**Setting the lattice parameter c of As (R-3m) through the share of As replaced by P**

The lattice parameter c of As (R-3m) is to be brought to 9.94 Å, within 0.03 Å. The required share of As replaced by P is found by runs with LDA, done in GPAW 26.7.0. The runs are limited to 0, 25, 50, 75 and 100 %.

The search is started at 0 %. The result is 10.02 Å. Too high a value was returned by the first run. That run had been made at an extreme setting. For this reason the remaining candidates all lie on one side, and 25 % is taken next. The result is 9.88 Å. The target of 9.94 Å is bracketed by 0 % and 25 %. These settings are neighbours, so nothing lies between them. Neither result is within the tolerance. 25 % gives the closest value, 9.88 Å. The estimate from a straight line between the two is about 14 %.